# Search among crystals that contain titanium for a target Young's modulus

This search covers 12 crystals that contain titanium. The target is a Young's modulus of 180 GPa, within 8 GPa, calculated with SevenNet-l3i5 in SevenNet for one candidate at a time.

The volume per atom of every candidate is known from previous calculations and is tabulated as follows.

| candidate | volume per atom (Å³) |
|---|---|
| TiTaV2C4 (P2/m) | 9.9 |
| Cs2TiI3Br3 (R3m) | 42.0 |
| TiVSi2Ge2 (F222) | 14.3 |
| Ti2VWSi4 (Pmm2) | 14.6 |
| Ti4PC (I-4m2) | 15.1 |
| Ti2SnPb3O9 (P4mm) | 14.5 |
| LuTiB2O6 (R-3) | 10.5 |
| TiAl3Ni3W (R3m) | 13.4 |
| BaTiTe3 (P6_3/mmc) | 31.4 |
| ZrHfTi2Si8 (Pm) | 15.5 |
| TiPbTeO2 (P4mm) | 20.1 |
| Ti3MoN2 (Imm2) | 12.4 |

Earlier results for crystals that contain titanium show that those with a larger volume per atom mostly have a lower Young's modulus. This guides the choice of candidates. Starting with Ti4PC, the result is 112 GPa. As the value is below the target, TiTaV2C4 is tried next, having a smaller volume per atom (9.9 Å³). It yields 409 GPa. A linear estimate places the target at a volume per atom of about 13.9 Å³. Among the remaining candidates, TiVSi2Ge2 is nearest with 14.3 Å³, and its result is 182 GPa. This crystal is the one sought, and the search ends here.